# Tuning the mean nearest-neighbour distance of PdS (NiAs type) by biaxial strain in the (0001) plane

Search for the biaxial strain in the (0001) plane that brings the mean nearest-neighbour distance of PdS (NiAs type) to 2.497 Å, within 0.002 Å, using LDA calculations in SIESTA 5.4.2. Calculations are limited to the settings -2, -1, 0, +1 and +2 %.

First run at 0 %: 2.490 Å. The result is too low, and stretching a crystal usually moves its atoms apart. Moved to +1 % accordingly, which gives 2.498 Å. Inside the tolerance, so search finished. Total: two runs.